Finding the biaxial strain in the (001) plane that gives Si11Ge (Cm) the wanted density

Which biaxial strain in the (001) plane gives Si11Ge (Cm) a density of 2.515 g/cm³, within 0.006 g/cm³? Calculations with PET-MAD-S 1.6 in UPET 0.3.1 settle this. Only 0, +1.2, +2.4 and +3.6 % are available as settings for the runs.

Starting at 0 %, we obtain 2.593 g/cm³. With the value too high, we turn to +1.2 %, because stretching a crystal usually lowers its density. This run gives 2.553 g/cm³. The linear estimate from the last two runs points to about +2.3 %, so we run the nearest setting, +2.4 %, and get 2.514 g/cm³. That is close enough to the target of 2.515 g/cm³, and the search ends.